Selenium-doped crystals: locating a crystal with a prescribed maximum gap near the Fermi level

From 12 selenium-doped crystals, a crystal with a maximum gap near the Fermi level of 2.221 eV, within 0.100 eV, was sought. Each candidate was calculated individually with PBEsol in Quantum ESPRESSO. The table below gives the distance to the site's neighbours for each candidate, as obtained in previous calculations.

```
candidate,crystal structure,defect,mean distance to neighbours (Å)
GaN,wurtzite,"Se-doped, cell of 36 atoms",2.35
LiCl,Immm,"Se-doped, +1.6% biaxial strain in the (110) plane, cell of 32 atoms",2.65
B5As2P3,Imm2,"Se-doped, cell of 30 atoms",2.11
CaH12I2O6,P321,"Se-doped, cell of 42 atoms",2.40
Be5SO4,R3m,"Se-doped, cell of 40 atoms",2.05
Ba2HF3,R3m,"Se-doped, cell of 24 atoms",2.94
PbClF,P4/nmm,"Se-doped, cell of 24 atoms",3.29
TlCl,Cmcm,"Se-doped, cell of 24 atoms",3.05
B6As,R-3m,"Se-doped, cell of 28 atoms",2.00
Si3Ge3N8,R3,"Se-doped, cell of 28 atoms",2.29
B3As2P,Imm2,"Se-doped, cell of 30 atoms",2.10
Rb2Te,antifluorite,"Se-doped, cell of 24 atoms",3.53
```

Candidates were selected using the trend found earlier for selenium-doped crystals: a larger distance to the site's neighbours mostly came with a larger maximum gap near the Fermi level. Starting with Se-doped Be5SO4, we obtained 0.272 eV. Since the value fell short of the target, the next candidate had a larger distance to the site's neighbours. This was Se-doped Ba2HF3 (2.94 Å), which gave 3.417 eV. A linear estimate from the two most recent results put the target near a distance to the site's neighbours of 2.60 Å. The closest remaining candidate was Se-doped LiCl, with 2.65 Å, which yielded 4.574 eV. The result of Se-doped LiCl did not follow the expected trend and moved away from the target. This indicated that the distance to the site's neighbours did not account for everything, and the search proceeded. Since the value exceeded the target, the next candidate had a smaller distance to the site's neighbours. This was Se-doped B3As2P (2.10 Å), which gave 0.959 eV. The straight line through the previous two results reached the target at a distance to the site's neighbours of about 2.29 Å. Among those left, Se-doped Si3Ge3N8 was nearest, at 2.29 Å, and its result was 1.463 eV. A straight line through the last two results placed the target at a distance to the site's neighbours of about 2.58 Å. Of the remaining candidates, Se-doped CaH12I2O6 came closest (2.40 Å) and gave 2.185 eV. This crystal was therefore the one sought, and the search ended.